To find a crystal among 15 crystals of four elements with a band gap of 3.221 eV (within 0.080 eV), I calculated candidates one at a time using PBEsol in the unnamed plane-wave code.

Here is the formation energy for each candidate, taken from earlier calculations:

| candidate | formation energy (eV/atom) |
|---|---|
| TiAlWC (P6_3mc) | −0.5233 |
| BaMg2Hg3O6 (C2/m) | −1.5623 |
| In6Sb3As2P (Pm) | −0.1076 |
| MgCu2SiS4 (I-42m) | −0.7531 |
| Na2La2Zr3O10 (I4/mmm) | −3.1021 |
| Sr2NiTeO6 (Immm) | −1.7834 |
| Zn5TeSeS3 (R3m) | −0.6633 |
| HfTiWC3 (P3m1) | −0.6547 |
| Na2Al3AgO6 (C2/c) | −2.3340 |
| TiCo3Rh3Mo (P4mm) | −0.3247 |
| Al2In4As3P3 (Cm) | −0.2877 |
| Y2AlGa2N5 (I-4m2) | −0.9584 |
| Ti4HgPbC2 (P-6m2) | −0.6823 |
| Ta3WSi4Ge4 (Cm) | −0.3528 |
| CaNb2PbO6 (P4/mmm) | −2.4400 |

The choice is guided by a trend seen in earlier results for crystals of four elements: a higher formation energy mostly goes with a smaller band gap. Starting with CaNb2PbO6, the result is 0.000 eV. Too low. Moving to a lower formation energy, the next candidate is Na2La2Zr3O10 at −3.1021 eV/atom, giving 3.242 eV. This crystal matches 3.221 eV within tolerance, which ends the search.